AlN (wurtzite): pressure required for a given density

Problem: at which pressure does the density of AlN (wurtzite) reach 3.66 g/cm³, within 0.02 g/cm³? Calculations with r2SCAN in the unnamed plane-wave code answer this. Only the following settings are available for calculation: -2, -1, 0, 0.9, 2.1, 4.5, 9, 15, 22.5 and 30 GPa.

The search begins at 0 GPa, where the value is 3.27 g/cm³. The current result is too low. It is known that pressure raises the density. The search therefore moves to 0.9 GPa, which yields 3.29 g/cm³. From the last two runs, a straight line puts the target near 17.55 GPa. Taking the closest setting, 15 GPa, gives 3.49 g/cm³. A line through the last two points meets the target at about 26.98 GPa. The run at 30 GPa, the nearest setting, yields 3.67 g/cm³. This meets the target 3.66 g/cm³ within the tolerance. The search ends, having taken four runs.

The table below collects every run described so far, in the sequence in which they were performed.

\begin{tabular}{lr}
\hline
pressure (GPa) & density (g/cm³) \\
\hline
0 & 3.27 \\
0.9 & 3.29 \\
15 & 3.49 \\
30 & 3.67 \\
\hline
\end{tabular}